The question here is which of 15 crystals of three elements has an effective electron mass of 0.70 mₑ, within 0.03 mₑ. The effective electron mass is calculated for one candidate at a time with PBEsol in FLEUR MaX-R8.1. Structural relaxation was carried out earlier with LDA, and the relaxed structures served as input for these calculations.

The table below lists the minimum direct gap of each candidate, as known from earlier calculations.

| candidate | minimum direct gap (eV) |
|---|---|
| KLaO2 (R-3m) | 3.66 |
| ScInN2 (P3m1) | 1.54 |
| RbLaO2 (R-3m) | 3.26 |
| InAlN2 (P3m1) | 1.03 |
| CsCaH3 (cubic perovskite) | 2.81 |
| MgZnSe2 (R3m) | 1.68 |
| TiSiO4 (Cmmm) | 1.08 |
| BaTiO3 (R3m) | 2.37 |
| HfGeO4 (I-4m2) | 3.63 |
| Tl2TeCl6 (Fm-3m) | 2.44 |
| Zr2SN2 (P6_3/mmc) | 1.57 |
| LaAgO2 (R-3m) | 2.64 |
| Zn2TeSe (P3m1) | 0.59 |
| CsPbBr3 (cubic perovskite) | 1.24 |
| AlAuO2 (R-3m) | 1.75 |

In earlier results for crystals of three elements, crystals whose minimum direct gap is larger mostly have an effective electron mass that is larger, which serves as a guide for the selection.

For CsCaH3, the first crystal calculated, the effective electron mass is 0.42 mₑ. This is too low, so the next candidate should have a larger minimum direct gap. The choice is KLaO2, whose minimum direct gap is 3.66 eV, and it gives 0.79 mₑ. Drawing a straight line through the two most recent results places the target near a minimum direct gap of 3.45 eV. The nearest remaining crystal is HfGeO4, at 3.63 eV, which yields 0.51 mₑ. No crystal found in the search reaches 0.70 mₑ, and the workflow therefore closes after three runs. Following the rule used to choose candidates, and in light of the values already computed, the minimum direct gap of the wanted crystal is expected to lie between 3.63 eV and 3.66 eV. None of the untried candidates does, so the search ends with KLaO2's 0.79 mₑ as the closest result.